Using PET-MAD-S 1.6 in UPET, we calculate the Young's modulus of one candidate after another from 11 crystals that contain magnesium until one comes within 6.0 GPa of 29.5 GPa. The table below lists the mean nearest-neighbour distance of each candidate, taken from earlier calculations.

\begin{tabular}{lrr}
\hline
candidate & structure & mean nearest-neighbour distance (Å) \\
\hline
MgZnCd6Hg2Te10 & Pm & 2.79 \\
Mg3CdSeS3 & Pmm2 & 2.48 \\
MgZn3HgTe5 & R3m & 2.68 \\
MgNbMo2 & P2/m & 2.69 \\
Mg2Zn3HgTe6 & P3m1 & 2.70 \\
MgZnHg6Se2S6 & Cm & 2.49 \\
Mg2ZnHgTe4 & R3m & 2.75 \\
Mg2HgTe2S & P3m1 & 2.67 \\
MgCd4Te3Se2 & I-4m2 & 2.73 \\
MgHgSe2 & P-6m2 & 2.62 \\
MgSiO3 & R-3 & 1.81 \\
\hline
\end{tabular}

Among crystals that contain magnesium, a larger mean nearest-neighbour distance has mostly gone together with a lower Young's modulus in earlier results, and this is used to choose among the candidates. First, Mg2ZnHgTe4 is calculated, giving 38.9 GPa. The result is above the target. We therefore move to a larger mean nearest-neighbour distance and take MgZnCd6Hg2Te10 (2.79 Å), which gives 33.6 GPa. The result for MgZnCd6Hg2Te10 is 33.6 GPa, which meets the target of 29.5 GPa. This took two runs.